At which biaxial strain in its plane does the band gap of W2Se3S (single layer) come to 1.69 eV? The tolerance is 0.01 eV. Runs are done with r2SCAN+rVV10 in VASP. The available settings are 0, +0.5, +1 and +2 %. No others can be run.

Run 1, at 0 %: 1.75 eV. An extreme setting was used for the first run. The value it gave was too high. The search can only move one way from there. +1 % came next. It gave 1.63 eV. By a straight line through the last two results, the target lies near +0.50 %. +0.5 % is the closest setting available. It yields 1.69 eV. This lies within the tolerance. The search ends.